Target: a formation energy of −1.4513 eV/atom, within 0.0500 eV/atom, among 14 crystals that contain zirconium. Each candidate is calculated separately with PET-OMat-S in UPET.

The mean nearest-neighbour distance of each candidate, known from earlier calculations, is listed below.

| candidate | mean nearest-neighbour distance (Å) |
|---|---|
| ZrTi2V2N5 (Cm) | 2.044 |
| LiZr4AlC2 (P-6m2) | 2.513 |
| Zr2NbCN2 (Immm) | 2.262 |
| ZrIr6Si3Ge3 (P-6m2) | 2.512 |
| ZrTiNiSi3 (Amm2) | 2.551 |
| Zr2N (rutile) | 2.270 |
| ZrTa5NiGe2 (Amm2) | 2.640 |
| Zr3TaSi8 (C222) | 2.624 |
| ZrTaCu2 (Pmma) | 2.593 |
| Zr2HfWSi4 (Pm) | 2.569 |
| Zr5C2N3 (P-6m2) | 2.338 |
| ZrVRuN3 (P-6) | 2.088 |
| ZrNbC2 (P4/mmm) | 2.293 |
| ZrTiVN3 (P3m1) | 2.145 |

In earlier results for crystals that contain zirconium, mean nearest-neighbour distance and formation energy mostly rise together, with a larger mean nearest-neighbour distance corresponding to a higher formation energy. Candidates are chosen accordingly. Zr5C2N3 is taken first. Result: −0.9220 eV/atom. Too high. Moving to a smaller mean nearest-neighbour distance, ZrVRuN3 (2.088 Å) is calculated next and gives −0.4113 eV/atom. The result for ZrVRuN3 moved away from the target, against the rule of thumb. The mean nearest-neighbour distance is therefore not all that counts. The search continues. Since the result exceeds the target, the search turns to ZrTi2V2N5, whose mean nearest-neighbour distance is smaller, at 2.044 Å. Its result is −1.4413 eV/atom. This crystal satisfies the tolerance for the target value −1.4513 eV/atom, which ends the search after three runs.